**Which of the point defects in crystals that contain titanium has the change in volume per atom we want**

We search 12 point defects in crystals that contain titanium for a change in volume per atom of 0.4 %, within 0.1 %, calculating one candidate at a time with PBE+D3(BJ) in VASP. From earlier calculations we already have the distance to the site's neighbours of each candidate, and we put them in a table.

| candidate | crystal structure | defect | mean distance to neighbours (Å) |
|---|---|---|---|
| Hf4TiSe10 | C2/m | 12.5% Bi | 2.85 |
| Ti2Se3S | P3m1 | Ta-doped, cell of 24 atoms | 2.57 |
| TiSe2 | CdI2 type | Nb-doped, −3.6% biaxial strain in the (0001) plane, cell of 27 atoms | 2.56 |
| Hf2TiSe3S3 | P3m1 | 8.33% P | 2.55 |
| ZrTiI2N2 | Pmm2 | Se-doped, cell of 24 atoms | 2.72 |
| HfTi4Se7S3 | P3m1 | 16.7% P | 2.46 |
| TiMoSe4 | P-6m2 | Sc-doped, cell of 24 atoms | 2.63 |
| Zr2TiSe3S3 | P3m1 | Bi-doped, cell of 36 atoms | 2.76 |
| HfTiSe4 | P-3m1 | Bi-doped, cell of 24 atoms | 2.93 |
| TiBr4 | C2/c | 12.5% S | 2.19 |
| TiPtTe2Se2 | Pm | Br-doped, cell of 24 atoms | 2.80 |
| TiNbSn2S8 | P3m1 | Bi-doped, cell of 36 atoms | 2.68 |

Earlier results for point defects in crystals that contain titanium show that those with a larger distance to the site's neighbours mostly have a larger change in volume per atom. We use that to pick which candidate to try. Our first calculation, for Hf2TiSe3S3 with 8.33% P, gives a change in volume per atom of -1.0 %. Too low. We move to a larger distance to the site's neighbours and take Bi-doped Zr2TiSe3S3, whose distance to the site's neighbours is 2.76 Å. It gives 1.3 %. Fitting a straight line to the last two results, we land at a distance to the site's neighbours of roughly 2.68 Å. Among those left, Bi-doped TiNbSn2S8 is closest with 2.68 Å, and it gives 1.2 %. The result is above the target, so we go for a smaller distance to the site's neighbours. With Nb-doped TiSe2, at 2.56 Å, we get 0.5 %. That matches what we want, so this crystal is our answer.